I want to find the pressure at which the mean nearest-neighbour distance of LaFeSi (P4/nmm) reaches 2.499 Å, within 0.004 Å, using PBEsol calculations in the unnamed plane-wave code. My runs have to be done at one of 0, 5, 10 and 15 GPa.

Starting at 0 GPa, I get 2.530 Å. The current value is too high, and pressure usually brings the atoms closer together. That points me to 10 GPa, which came out at 2.485 Å.

Drawing a straight line through the last two points puts the target near 6.9 GPa. At 5 GPa, the nearest available, the result is 2.507 Å. Neither 5 GPa nor 10 GPa gets within tolerance of the target, although 2.499 Å lies between their results and they are adjacent settings. I note 5 GPa as the closest, with 2.507 Å. A straight line through both results crosses 2.499 Å at about 6.8 GPa.